## Finding the strain along [0001] under uniaxial stress at which Ga2AsP (R3m) reaches a target minimum direct gap

This section determines which strain along [0001] under uniaxial stress brings the minimum direct gap of Ga2AsP (R3m) to 0.595 eV within 0.020 eV, using PBE in VASP. Calculations are available only at -1.5, 0, +1.5 and +3 %.

Beginning at 0 %, the calculation returns 0.718 eV. Since the result is too high and its dependence on the setting is not yet known, a second run follows at +3 %. It yields 0.459 eV.

A straight line through the previous two results crosses the target at about +1.4 %. Taking the nearest available setting, +1.5 %, yields 0.599 eV. The result is close enough to 0.595 eV to lie within the tolerance, so the search stops here.